This search looks for the biaxial strain in the (001) plane that gives SiO2 (I-42d) a band gap of 5.69 eV ± 0.01 eV. The runs are made with PBEsol in VASP. Runs are possible only at -1, 0, +1 and +2 %.

The search starts at 0 %. The result is 5.78 eV. The result is too high, and one run cannot show the direction. So the next run is at -1 %, which gives 5.82 eV.

The linear estimate from the last two runs is about +2.2 %. The next run uses the nearest available setting, +2 %, and gives 5.69 eV. This is within the tolerance of the target. The search ends with three runs in total.